My goal was a volume per atom of 27.36 Å³ for CaSn3 (Cu3Au type), within 0.04 Å³, by adjusting the biaxial strain in the (001) plane. I did the calculations in MACE 0.3.16 at the MACE-MPA-0 level. Runs are possible only at -1.5, -0.75, 0, +0.75 and +1.5 %.

Starting at 0 %, I got a value of 27.19 Å³. The last result was too low, and since stretching a crystal usually gives it more volume, +1.5 % was the sensible next setting. That run gave 27.55 Å³. From a linear estimate based on the last two results, the target should lie near +0.71 %. I ran the closest available setting, +0.75 %, and got 27.37 Å³. That meets the target: at +0.75 % the value is 27.37 Å³. It took three runs in all.

I have put all of these runs in a table below, in the order they were done.

| strain (%) | volume per atom (Å³) |
|---|---|
| 0 | 27.19 |
| 1.5 | 27.55 |
| 0.75 | 27.37 |